**Finding the biaxial strain in the (100) plane that gives PdSn4 (Ccce) a chosen density**

The density of PdSn4 (Ccce) is to be brought to 7.692 g/cm³, within 0.010 g/cm³, by choosing the biaxial strain in the (100) plane. PBE calculations in SIESTA are used. Runs can be made at -2.25, -1.5, -0.75 and 0 % only.

The search starts at 0 %. This gives 7.620 g/cm³.

The last result was too low. In general, stretching a crystal usually lowers its density. This led to −0.75 % as the next setting, with a result of 7.691 g/cm³.

This is within the tolerance, and the search ended.